Searching crystals that contain tellurium for a chosen volume per atom

Calculations with PBE in VASP search 9 crystals that contain tellurium for a volume per atom of 40.2 Å³, within 0.6 Å³, one candidate at a time.

The following table gives the known mean atomic mass of all candidates.

```
candidate         mean atomic mass (u)
GaSbTe2S (P3m1)                   95.7
Cd2Te (P4/mmm)                   117.5
Sn3Te2 (I4/mmm)                  122.3
GeSb4Te4 (P-3m1)                 118.9
SnAsTe3 (P4/mmm)                 115.3
Be3Te4 (C2)                       76.8
WTe3Cl2 (R-3m)                   106.3
CdTe2 (Pnnm)                     122.5
VSnTe3 (P-6m2)                   110.5
```

Earlier results indicate that, within crystals that contain tellurium, the volume per atom is mostly larger where the mean atomic mass is higher. This trend guides the selection.

We begin with GaSbTe2S and obtain 32.6 Å³. Since the value is too low, the search moves to SnAsTe3, whose mean atomic mass is higher at 115.3 u. Its result is 39.8 Å³. The search therefore ends with this crystal, after two runs.